The aim is a strain normal to the plane of -2.382 % for BaZrAl2O6 (P2_1/c), within 0.200 %. The biaxial strain in the (001) plane required is searched for with MACE-MPA-0 in MACE 0.3.16. No settings other than -2.4, -1.2, +1.2 and +2.4 % were considered in the runs.

Starting at -1.2 %, a value of 1.206 % is obtained. The result is too high, and a crystal that is stretched in a plane usually gets thinner across it. The next setting is therefore +1.2 %, for which -1.238 % is obtained. The target is estimated at about +2.3 % by a straight line through the last two points. A run at +2.4 %, the nearest available setting, gives -2.478 %. The target of -2.382 % is met within the tolerance, and the search is stopped.